We search 14 crystals that contain molybdenum for one with a formation energy of −0.14 eV/atom. A deviation of up to 0.01 eV/atom is accepted. Each candidate is calculated in turn with SevenNet-l3i5 in SevenNet.

For each candidate, earlier calculations provide the volume per atom. The table collects these values.

| candidate | volume per atom (Å³) |
|---|---|
| WMo2 (I4/mmm) | 16.01 |
| TaAlWMo (F-43m) | 15.97 |
| TaNbW2Mo2 (Aem2) | 16.74 |
| TiAlCo8Mo2 (P3m1) | 12.11 |
| TaMo2C2N (P-3m1) | 10.79 |
| AlCo2Mo (P4/mmm) | 12.45 |
| ScNbFe2Mo2 (Imm2) | 15.58 |
| TaW2MoCN3 (P3m1) | 10.52 |
| NiMo (CsCl type) | 13.51 |
| W5Mo (Cmmm) | 16.16 |
| WMoN2 (Pmm2) | 10.39 |
| NbW4MoC6 (Cm) | 10.68 |
| NbMoCN (P4/mmm) | 10.79 |
| HfNb2Mo2N5 (I4mm) | 10.94 |

For crystals that contain molybdenum, earlier results link volume per atom and formation energy. When the volume per atom is larger, the formation energy is mostly higher as well. This guides the search.

We start with TaAlWMo. The calculation gives −0.10 eV/atom. The result is too high. The search moves to a smaller volume per atom. The next candidate is ScNbFe2Mo2, at 15.58 Å³. It yields −0.14 eV/atom. This crystal meets the target within the tolerance. No further candidates are needed.